### Finding a target volume per atom among crystals of space group Fm-3m

The task is to find, among 12 crystals of space group Fm-3m, a crystal with a volume per atom of 32.71 Å³, within 0.70 Å³. We calculate the volume per atom for one candidate after another, with PBEsol in GPAW 26.7.0. For every candidate the mean atomic mass is known in advance, as listed below.

| candidate | mean atomic mass (u) |
|---|---|
| Cs2NaYCl6 | 59.04 |
| Na3CoF6 | 24.19 |
| Cs2InAgBr6 | 96.79 |
| Rb2TeCl6 | 56.80 |
| Zr2Ga6C | 68.09 |
| Sr2ZnTeO6 | 46.42 |
| NaMoF6 | 29.12 |
| GaInTl2F6 | 70.73 |
| Rb2KBiF6 | 53.30 |
| Mg2ZrTiO6 | 28.37 |
| Ba2MnTeO6 | 55.32 |
| Na3As | 35.97 |

For crystals of space group Fm-3m, earlier results suggest a simple trend: the mean atomic mass and the volume per atom tend to rise together, so a higher mean atomic mass mostly means a larger volume per atom. We let this trend guide the search. We begin with Sr2ZnTeO6, which gives 12.46 Å³. Since the value is too low, the next candidate should have a higher mean atomic mass. We take Cs2InAgBr6, with 96.79 u, which gives 32.54 Å³. Since this falls within the tolerance, this crystal is the answer, found after two runs.